### Finding a target change in volume per atom among indium-doped crystals that contain tin

The aim was to find, among 11 indium-doped crystals that contain tin, one whose change in volume per atom is -0.180 % to within 0.040 %. I used PBE in VASP 6.6.1 and calculated one candidate at a time. Values of the distance to the site's neighbours from earlier calculations are available for all candidates. They are listed here.

| candidate | crystal structure | defect | mean distance to neighbours (Å) |
|---|---|---|---|
| Ge2SnTeSe2 | P3m1 | In-doped, cell of 24 atoms | 2.9385 |
| AgSnSe2 | R-3m | In-doped, cell of 28 atoms | 2.8474 |
| Cu2SnBi | P-6m2 | In-doped, cell of 32 atoms | 2.8097 |
| ZrTiSn2O6 | R3m | In-doped, cell of 40 atoms | 2.0999 |
| CdSnSb2 | R3m | In-doped, cell of 28 atoms | 2.9221 |
| GaPt6Sn | P4/mmm | In-doped, cell of 32 atoms | 2.8642 |
| CuAuSnBi | P3m1 | In-doped, cell of 36 atoms | 2.8848 |
| CdSnBiP | R3m | In-doped, cell of 28 atoms | 2.5174 |
| Au5Sn | R32 | In-doped, cell of 24 atoms | 2.9784 |
| Cd2SnO4 | Imma | In-doped, cell of 28 atoms | 2.1665 |
| Mg2GeSnO6 | R3 | In-doped, cell of 40 atoms | 2.1982 |

For indium-doped crystals that contain tin, earlier results indicate that a larger distance to the site's neighbours mostly goes with a smaller value of change in volume per atom, and I chose the candidates with this in mind.

A first run for In-doped Au5Sn gives -0.317 %.

Since the result is too low, the next candidate has a smaller distance to the site's neighbours. I chose In-doped GaPt6Sn (2.8642 Å), which gives -0.155 %.

This crystal is the one I was looking for.